The question is which strain along [11-20] under uniaxial stress gives Al4Co3Ni (R3) a mean nearest-neighbour distance of 2.4161 Å, within 0.0006 Å. It was answered by calculations with CHGNet 0.3.0 in the chgnet package. Bear in mind that we can only look at -1.5, -1, -0.5 and 0 %, since those are the settings for which runs can be done here.

Starting from 0 %, the first result is 2.4229 Å. The value so far is too high. Since stretching a crystal usually moves its atoms apart, the next setting to try is -1 %, which gives 2.4160 Å.

This is within the tolerance of the target, so the search stops here after two runs. Interpolation between the runs gives about -0.986 % as the setting for exactly 2.4161 Å.